Which of 11 crystals that contain indium has a transverse speed of sound of 2.408 km/s, within 0.030 km/s? We calculate the transverse speed of sound with PBE+D3(BJ) in CP2K 2026.2, one candidate at a time. We start from the volume per atom of each candidate, which earlier calculations provide. The values are collected below.

| candidate | structure | volume per atom (Å³) |
|---|---|---|
| AlInSbP | P3m1 | 27.4 |
| AlIn2As3 | P3m1 | 26.6 |
| GaInSbP | Pmm2 | 27.3 |
| Ca2LiIn | Heusler | 27.6 |
| In2Te5 | I4/m | 34.0 |
| AlInB2Sb4 | P-4m2 | 24.6 |
| In4AsP3 | P-43m | 26.5 |
| In3SbP2 | Imm2 | 28.7 |
| Ga2In2Sb3As | R3m | 30.6 |
| In4SbP3 | I-42m | 27.9 |
| InBSbAs | R3m | 23.3 |

For crystals that contain indium, a larger volume per atom mostly goes with a lower transverse speed of sound, according to earlier results. This helps us decide which candidate to try. The first candidate is InBSbAs, and its transverse speed of sound comes out as 2.643 km/s. We need a lower result, which points to a larger volume per atom. In4AsP3, with 26.5 Å³, gives 2.453 km/s. From a linear estimate based on the last two runs, the target should lie at a volume per atom near 27.3 Å³. The closest candidate left is GaInSbP, with 27.3 Å³. Its result is 2.392 km/s. This lies within the tolerance of the target, so we have found our crystal.